For SiGe (zinc blende), the goal is a change in volume per atom of -1.311 % within 0.100 %, and PET-OMat-S calculations in UPET are used to find the pressure that achieves it. Because the runs could be performed only at 0.5, 1, 1.5 and 2 GPa, the search for the wanted value is restricted to these settings.

At 2 GPa, the initial run gives -2.615 %. With the first run at a limit of the range and its value too low, the search could move in one direction only. It turned next to 1.5 GPa, and the result was -1.991 %. Drawing a straight line through the last two results places the target near 0.96 GPa. The run at 1 GPa, the nearest possible setting, gives -1.344 %. That is close enough to the target of -1.311 %, and the search is complete after three runs.